The question here is at which thickness of a film with (110) faces the surface energy of CaV2O6 (C2/m) reaches 0.524 J/m², within 0.004 J/m². I answer it with calculations using PBEsol in GPAW. For reference, the settings that can be run are 3.4, 6.8, 10.3 and 13.7 Å. Values in between cannot be computed directly.

Starting at 10.3 Å, the calculation gives 0.515 J/m². That is lower than wanted. A second run at 3.4 Å, to find the direction, gives 0.434 J/m². The value moved away from the target, so I try 13.7 Å in the opposite direction and get 0.524 J/m². This lies within the tolerance of the target, so the search ends here.